Finding the biaxial strain in the (100) plane that gives NaLi3H4 (Pmmm) a chosen band gap

For NaLi3H4 (Pmmm), a band gap of 3.046 eV is targeted, with a tolerance of 0.010 eV. The biaxial strain in the (100) plane is varied, and each setting is calculated with PBEsol in SIESTA. The search is restricted to -1.5, -0.75, 0, +0.75 and +1.5 %, since runs are possible at these settings alone.

At +0.75 %, the result is 3.086 eV. Since the value is too high and one run gives no direction, the next run is at -0.75 %. It yields 3.185 eV.

The last two runs suggest, by a linear estimate, a setting of about +1.36 %. The closest available one is +1.5 %. It gives 3.040 eV. This result lies within the tolerance, so the search ends here.